For SiC (rock salt), we look for the biaxial strain in the (001) plane at which the mean nearest-neighbour distance equals 1.9894 Å to within 0.0020 Å. Each run uses PBEsol in Quantum ESPRESSO. Runs are possible only at 0, +1, +2 and +3 %, so the answer is limited to these settings.

At 0 %, the first result is 2.0177 Å. Run one was made at the edge of the available settings. Its value was too high, which leaves settings on one side only. Setting +2 % comes next and gives 1.9882 Å.

This is within the tolerance, so the search stops here. Exactly 1.9894 Å would occur at about +1.92 %, interpolated between the runs.